At which strain along a shortest lattice vector under uniaxial stress does the maximum zone-centre phonon frequency without LO shift of BN (single layer) reach 1278 cm⁻¹, within 7 cm⁻¹? We answer this with PET-MAD-S 1.6 calculations in UPET 0.3.1. Runs can be performed at -2.4, -1.2, 0, +1.2 and +2.4 %, but not at any intermediate setting.

Our first run is at 0 % and gives 1231 cm⁻¹. This is too low, and one run does not show which way to go, so we try +2.4 %, which gives 1208 cm⁻¹. The last step went the wrong way, so we try -2.4 %, on the other side, which gives 1301 cm⁻¹. A straight line through the last two runs reaches the target at about -1.2 %. The nearest available setting, -1.2 %, gives 1264 cm⁻¹. No available setting meets the tolerance. The neighbours -2.4 % and -1.2 % bracket the target of 1278 cm⁻¹, and -1.2 % comes closest at 1264 cm⁻¹. Linear interpolation puts the target near -1.7 %.